# Tuning the band gap of WMoSeS3 (P3m1) by biaxial strain in the (0001) plane

The aim is to find the biaxial strain in the (0001) plane at which WMoSeS3 (P3m1) has a band gap of 0.41 eV, within 0.02 eV. Method: PBE+D3(BJ) in GPAW. Calculations can be done at -1.6, -0.8, 0, +0.8 and +1.6 % and at no other setting.

Starting at 0 % gives 0.70 eV. That is too high, and one run does not show which way to go. A second run at −1.6 % gives 0.75 eV. The direction was wrong, so the next run is at +0.8 %, on the other side. It gives 0.54 eV. By a straight line through the last two points, the target lies at about +2.29 %. +1.6 % is the nearest setting and gives 0.40 eV. Close enough to the target. Search finished after four runs.